Calculations with HSE06 in PySCF 2.15.1 were used to establish the strain along [0001] under uniaxial stress at which BN (P6_3/mmc) attained a band gap of 4.86 eV, with a tolerance of 0.01 eV. These calculations were performed on structures previously relaxed with r2SCAN+rVV10. The grid of settings comprised 0, +1, +2 and +3 % only.

At +3 %, the initial calculation yielded 4.97 eV. A value that was too high came from the first run, which used an extreme setting. The remaining settings all lay on one side, so +2 % was taken next, with a result of 4.92 eV. From the last two points, a linear estimate put the target at roughly +0.8 %. The closest setting, +1 %, was used next and gave 4.86 eV. The value was within the tolerance, and the search was complete after three runs.